### Looking for the share of Sn replaced by Pb that gives SiGeSn (Cm) the wanted density

At which share of Sn replaced by Pb does the density of SiGeSn (Cm) come to 6.089 g/cm³, give or take 0.070 g/cm³? We answer this with r2SCAN runs in VASP 6.6.1. The available settings are limited to 0, 25, 50, 75 and 100 %, and the answer must be sought among these.

At 75 % the first run comes out at 5.927 g/cm³.

Below target. A second run at 25 % should show the direction. It gives 5.167 g/cm³.

The last step went the wrong way, so next is 100 %, on the other side. It gives 6.286 g/cm³.

This search ends without a match. The target, 6.089 g/cm³, lies between the results of the neighbouring settings 75 % and 100 %, and neither is close enough. 75 % comes nearest, giving 5.927 g/cm³. A linear estimate puts 6.089 g/cm³ at roughly 86 %.

Below is the full list of runs described above, kept in run order.

```
share replaced (%)  density (g/cm³)
75                            5.927
25                            5.167
100                           6.286
```